The task is to find, among 10 crystals of two elements, one whose density is 8.156 g/cm³ to within 0.400 g/cm³. Each candidate is calculated separately with MACE-MPA-0 in MACE. The following table gives the known mean atomic mass for each candidate.

```
candidate  structure  mean atomic mass (u)
Pt3Ir         P4/mmm                194.37
FeNi2      CdI2 type                 57.74
Fe2Au3        I4/mmm                140.52
MnSn2           Fddd                 97.45
MoO3       ReO3 type                 35.99
CoMo            Pmma                 77.44
Cr4O5           Cmcm                 32.00
Ta2Al3        I4/mmm                 88.57
Co2Ru           C2/m                 72.98
Co2Rh           Immm                 73.59
```

Earlier results for crystals of two elements show that those with a higher mean atomic mass mostly have a higher density. This guides the choice.

Our first choice is Co2Rh, and its density is 9.929 g/cm³. To bring the value down, we pick a crystal whose mean atomic mass is lower: FeNi2, at 57.74 u. The result is 8.501 g/cm³. Its value matches the target of 8.156 g/cm³ within the tolerance, and the search stops after two runs.